## Effect of pressure on the minimum direct gap of NaAuRe2O8 (I-4)

The pressure at which NaAuRe2O8 (I-4) attains a minimum direct gap of 1.073 eV, within 0.007 eV, is sought through calculations with PBEsol in VASP. Values exist only at 0, 1.5, 3 and 4.5 GPa, with no intermediate settings.

Initially, at 0 GPa, the value is 1.212 eV. Since the result at the extreme setting was already too high, the search continues on the one remaining side with 3 GPa, which gives 1.112 eV. A straight line through the last two runs reaches the target at about 4.2 GPa, and the nearest available setting, 4.5 GPa, gives 1.073 eV. The target of 1.073 eV is thus met within the tolerance.

A complete list of the runs, in the order made, follows.

```
pressure (GPa),minimum direct gap (eV)
0,1.212
3,1.112
4.5,1.073
```